Using PBEsol in Quantum ESPRESSO, we look for the biaxial strain in the (0001) plane at which the effective hole mass of Mg2SiGeO6 (R3) equals 2.061 mₑ to within 0.020 mₑ. The choice is limited to -0.5, 0, +0.5 and +1 %. Runs at other settings are not possible.

At 0 %, the first calculation gives 2.228 mₑ. Too high so far. We need a second point to see the trend, and a run at -0.5 % gives 2.064 mₑ. Since this is within the tolerance, we stop here.